### A target density in crystals of space group P4mm that contain nitrogen

Which of these 13 crystals of space group P4mm that contain nitrogen has a density of 4.7 g/cm³, within 0.3 g/cm³? We'll check them one by one, using PBE in VASP 6.6.1. We don't have to calculate the mean atomic mass. It's already known for every candidate:

| candidate | mean atomic mass (u) |
|---|---|
| ZrHf2MoN4 | 75.02 |
| Hf3TiC2N2 | 79.42 |
| Sc2Al3GaN6 | 27.05 |
| YSc2GaN4 | 38.07 |
| Ti2HgN2 | 64.87 |
| ScTiN2 | 30.21 |
| Ta2CrWN2 | 104.29 |
| Mn6ZnHgCN | 62.16 |
| Zr3Nb3C2N4 | 52.70 |
| Y3In2BN6 | 49.27 |
| Zr2HfVN4 | 58.49 |
| Ba2Zr2N3F3 | 55.61 |
| Cd2Ni3Pd3N2 | 74.82 |

For crystals of space group P4mm that contain nitrogen, a higher mean atomic mass mostly goes with a higher density. That is what earlier results show. So it guides our choice.

First candidate: Mn6ZnHgCN. Result: 8.4 g/cm³.

Above target. Next is YSc2GaN4, whose mean atomic mass is lower, at 38.07 u. We get 5.2 g/cm³.

Put a straight line through the last two results. It puts the target at a mean atomic mass of about 34.31 u. Of those left, ScTiN2 comes closest, at 30.21 u. It gives 4.8 g/cm³.

This crystal fits. The search ends here.